# Finding the strain along [11-20] under uniaxial stress that gives SbI3 (P6_3) a target band gap

I look for the strain along [11-20] under uniaxial stress at which the band gap of SbI3 (P6_3) comes to 1.910 eV, within 0.006 eV, using r2SCAN+D3(BJ) in VASP. The available settings are -3.6, -2.4, -1.2 and 0 %, and I have no runs between them.

I start at −3.6 %, which gives 1.789 eV. The first run uses the setting at one end of the range and gives a value that is too low. Only settings on one side remain, so −2.4 % comes next. It gives 1.831 eV. The last two runs, joined by a straight line, point to about −0.1 %. I take 0 % as the nearest setting and obtain 1.908 eV. It meets the target of 1.910 eV within the tolerance, so I made no further runs.